Which of 9 crystals of three elements comes to a band gap of 0.945 eV, within 0.200 eV, is found by calculating the candidates one after another with G0W0@PBE in VASP. Before these calculations, each structure was relaxed with another method, PBEsol. The following table shows the mean atomic mass of each candidate, a property available before the search begins.

```
candidate	structure	mean atomic mass (u)
TiIrSb	half-Heusler	120.62
NbBiO4	Cmmm	60.98
Al4As3P	Amm2	45.46
BaAg2Se2	P-3m1	102.20
ScAl5N6	C2/m	21.99
NaInTe2	I4/mcm	98.25
ScNiSb	half-Heusler	75.14
LiPN2	I-42d	16.48
Si2GeO6	C222	24.98
```

Among crystals of three elements, a higher mean atomic mass has mostly gone together with a smaller band gap in earlier results, and the search makes use of this.

The calculation for LiPN2, the first candidate, gives 5.331 eV. To bring the value down toward the target, we take ScNiSb, with a higher mean atomic mass of 75.14 u. Its result is 0.670 eV. A linear estimate from the two latest results suggests a mean atomic mass of roughly 71.68 u. Among those not yet tried, NbBiO4 is nearest, with 60.98 u. Its result is 2.064 eV. That is where the search ends without a match. Judging by the results so far and the rule that guided the search, the crystal we are after should have a mean atomic mass between 60.98 u and 75.14 u, yet none of the candidates not yet tried falls in that range. The closest result, 0.670 eV, came from ScNiSb.